Among 12 crystals with the rock-salt structure, we want one with a density of states near the Fermi level of 0.362 states/eV per atom, accepting a deviation of up to 0.020 states/eV per atom. The candidates are run one by one with RPBE in Quantum ESPRESSO. Below are the values of volume per atom for all candidates, as obtained in earlier calculations.

\begin{tabular}{lr}
\hline
candidate & volume per atom (Å³) \\
\hline
VC & 9.09 \\
TiN & 9.73 \\
HfC & 12.78 \\
ZrN & 12.28 \\
ZrC & 13.20 \\
VN & 8.86 \\
NbN & 10.91 \\
TaC & 11.32 \\
NbC & 11.37 \\
LuS & 19.75 \\
HfN & 11.89 \\
TiC & 10.32 \\
\hline
\end{tabular}

For crystals with the rock-salt structure, previous results suggest that the volume per atom and the density of states near the Fermi level tend to move in opposite directions: a larger volume per atom mostly means a lower density of states near the Fermi level. The search makes use of this.

1. The search begins with VC, with a density of states near the Fermi level of 0.580 states/eV per atom.
2. Since the value is too high, we picked ZrN, which has a larger volume per atom of 12.28 Å³. The result is 0.347 states/eV per atom.

With this value inside the tolerance, the search is complete and this crystal is the answer.